The task was to identify which of 10 crystals of space group C2/m has a transverse speed of sound of 2.69 km/s within 0.07 km/s. The transverse speed of sound was computed successively for individual candidates with SevenNet-0 in SevenNet.

The volume per atom of each candidate, known from earlier calculations, is listed in the following table.

<table>
<tr><th>candidate</th><th>volume per atom (Å³)</th></tr>
<tr><td>Zr3HfN4</td><td>12.15</td></tr>
<tr><td>LuFeAg2O4</td><td>14.35</td></tr>
<tr><td>TaNb4Ru5</td><td>16.21</td></tr>
<tr><td>Sc3Al2N5</td><td>10.38</td></tr>
<tr><td>La2LuAlO6</td><td>12.95</td></tr>
<tr><td>Cd2Pb3Se5</td><td>27.51</td></tr>
<tr><td>FeCo4</td><td>11.06</td></tr>
<tr><td>LiInO</td><td>16.84</td></tr>
<tr><td>Sc2AlCu3O6</td><td>12.10</td></tr>
<tr><td>Hf2VWC4</td><td>11.08</td></tr>
</table>

For crystals of space group C2/m, earlier results indicate that the transverse speed of sound is mostly lower where the volume per atom is larger. The search made use of this relation.

1. The calculation for LuFeAg2O4, taken first, gives 2.09 km/s.
2. With the value below the target, the search moved to Sc2AlCu3O6, a crystal with a smaller volume per atom (12.10 Å³), which gives 3.30 km/s.
3. Fitting a straight line to the last two points, the target corresponds to a volume per atom near 13.23 Å³. La2LuAlO6, at 12.95 Å³, is the nearest candidate left and yields 2.72 km/s.

This crystal thus satisfies the target of 2.69 km/s within the tolerance and is the one sought.